The task is to find, among 12 crystals that contain strontium, a crystal whose formation energy is -0.473 eV/atom within 0.100 eV/atom. Each candidate is calculated in turn with MACE-MPA-0, using MACE 0.3.16.

The table below gives the volume per atom of each candidate, taken from earlier calculations.

```
candidate      structure  volume per atom (Å³)
SrPBr               I4mm                 31.39
SrPbS2O8          Pmc2_1                 13.71
SrPdO2            P4/mmm                 14.67
BaSrBiSb5         P4/mmm                 31.09
BaSrZrNbO6          Pmmm                 14.51
SrZrGa2O6            R32                 11.50
Sr4ScNbS8           C2/m                 25.77
Ba2SrCaNb4O12     I4/mmm                 13.81
Sr3Ta2SnO9        P4/mmm                 13.65
Sr2ZrTiSe6        P4/mmm                 27.27
BaSrTi2O6         P4/mmm                 12.68
Sr4ZrHfTi2O12     I4/mmm                 13.35
```

Among crystals that contain strontium, a larger volume per atom has mostly gone with a higher formation energy in earlier results, and this guides which candidate to try.

The first candidate is SrPbS2O8, whose formation energy comes out at -2.014 eV/atom. The result is below the target. The next candidate should have a larger volume per atom, and Sr4ScNbS8, at 25.77 Å³, gives -1.701 eV/atom. To bring the value up, we move to BaSrBiSb5, whose volume per atom of 31.09 Å³ is larger. Its result is -0.421 eV/atom. This crystal is therefore the one we wanted, found after three runs.